### Search among crystals that contain tin for a given Young's modulus

Which of 9 crystals that contain tin has a Young's modulus of 86 GPa, within 5 GPa? Candidates are calculated one after another with SevenNet-0, run in SevenNet. Values of volume per atom from earlier calculations are given for each candidate in the table below.

```json
[
  {"candidate": "HfTi2Ni3Sn3", "structure": "Imm2", "volume per atom (Å³)": 18.1},
  {"candidate": "HfSiSn2O8", "structure": "Immm", "volume per atom (Å³)": 11.5},
  {"candidate": "MgSn4Se2S3", "structure": "Cm", "volume per atom (Å³)": 25.1},
  {"candidate": "Si3Ge8Sn6C3", "structure": "Pm", "volume per atom (Å³)": 22.1},
  {"candidate": "Mg2SiSnN4", "structure": "I-4", "volume per atom (Å³)": 12.6},
  {"candidate": "KTiSn2O6", "structure": "Amm2", "volume per atom (Å³)": 19.8},
  {"candidate": "Cu5PdSn2", "structure": "Pm", "volume per atom (Å³)": 14.8},
  {"candidate": "CoNiSn2", "structure": "Pmma", "volume per atom (Å³)": 17.3},
  {"candidate": "Si7Sn3", "structure": "Imm2", "volume per atom (Å³)": 24.1}
]
```

Among crystals that contain tin, a larger volume per atom has mostly gone with a lower Young's modulus in earlier results. The choice is guided by this.

A first calculation, for KTiSn2O6, gives 39 GPa.

Too low. Next comes CoNiSn2, whose volume per atom is smaller (17.3 Å³). Result: 89 GPa.

This crystal meets the target. The search was completed in two runs.